We want to find the thickness of a film with (11-20) faces at which Ga3AlAs4 (P3m1) has an ionisation energy of 5.670 eV, to within 0.020 eV, using HSE06+D3(BJ) in VASP. The crystal structures used here had been relaxed beforehand with PBEsol. The settings open to us are 4, 6, 8 and 10 Å, and no runs are possible in between.

The first run, at 4 Å, gives 5.999 eV. The first run used the setting at the very end of the range, and its result came out too high. That leaves only the settings on one side of it, so the next run used 8 Å, which gave 5.676 eV. The result is within the tolerance, which completes the search after two runs.